Which of 11 crystals that contain sulfur has a minimum direct gap of 0.81 eV, within 0.05 eV? Calculations with PBEsol in GPAW, one candidate at a time, can find out. Structural relaxation was done beforehand, with r2SCAN. For every candidate, the mean atomic mass is known in advance, as follows.

\begin{tabular}{lrr}
\hline
candidate & structure & mean atomic mass (u) \\
\hline
Cd4SeS3 & P-43m & 78.1 \\
BeCd3S4 & I-42m & 59.3 \\
In2Au2SeS3 & C2 & 99.8 \\
HfSnS3O & Cm & 68.2 \\
WS3 & P4/ncc & 70.0 \\
Pb2TeS & Cm & 143.5 \\
Cd7Te5SeS & Cm & 109.7 \\
ZnS & P6\_3mc & 48.7 \\
Pb3Te2S & I4/mmm & 151.5 \\
ZnHgS2 & Cm & 82.5 \\
Cd3TeSeS & Imm2 & 96.0 \\
\hline
\end{tabular}

Earlier results for crystals that contain sulfur show that those with a higher mean atomic mass mostly have a smaller minimum direct gap, which helps guide the choice. First up is ZnS, with a result of 2.04 eV. Since the value is above the target, Cd7Te5SeS follows, its mean atomic mass of 109.7 u being higher. It returns 0.36 eV. The last two points suggest, along a straight line, a mean atomic mass near 93.4 u. Among those left, Cd3TeSeS is closest at 96.0 u, and its result is 0.42 eV. Below the target, then. Next in line is Cd4SeS3, chosen for its lower mean atomic mass of 78.1 u, and it gives 0.81 eV. This is the crystal the search was looking for, found after four runs.